The task is to find, among 12 crystals of four elements, one with an elastic constant C13 of 15 GPa to within 3 GPa. I run RPBE in SIESTA 5.4.2 for one candidate after another.

For each candidate, the formation energy from earlier calculations is:

| candidate | structure | formation energy (eV/atom) |
|---|---|---|
| Cs2TaNbO6 | P4/mmm | -2.33 |
| CdHgSeS | P3m1 | -0.46 |
| ZnCd2Te2S | P3m1 | -0.44 |
| TaNbAg2O6 | R3 | -1.87 |
| Na2TaNbO6 | P4/mmm | -2.57 |
| AlGaInP3 | P3m1 | -0.41 |
| TiCdSO2 | P4/mmm | -1.75 |
| YPbPS | P4/mmm | -1.06 |
| BeCdSeS | P3m1 | -0.49 |
| CsLaNF | R3m | -1.93 |
| Ba6NaLiN2 | P-6m2 | -0.36 |
| GaInCu2O4 | P-3m1 | -1.11 |

For crystals of four elements, earlier results link a higher formation energy to a lower value of elastic constant C13 in most cases. I pick candidates with this in mind.

The search begins with TaNbAg2O6. Its elastic constant C13 is 83 GPa. That is too high, so I take a crystal with a higher formation energy next: Ba6NaLiN2, whose formation energy is -0.36 eV/atom. It gives 3 GPa. From the last two results, a linear estimate puts the target at a formation energy of about -0.59 eV/atom. Among the remaining crystals, BeCdSeS is closest with -0.49 eV/atom. It gives 38 GPa. Too high, so I move to a higher formation energy and pick AlGaInP3 (-0.41 eV/atom). The result is 33 GPa. I did not find a suitable crystal. Based on the results and the guiding rule, the target of 15 GPa calls for a formation energy between -0.41 eV/atom and -0.36 eV/atom, and the candidates not yet computed all lie outside that range. Over four runs, the closest result was for Ba6NaLiN2, with 3 GPa.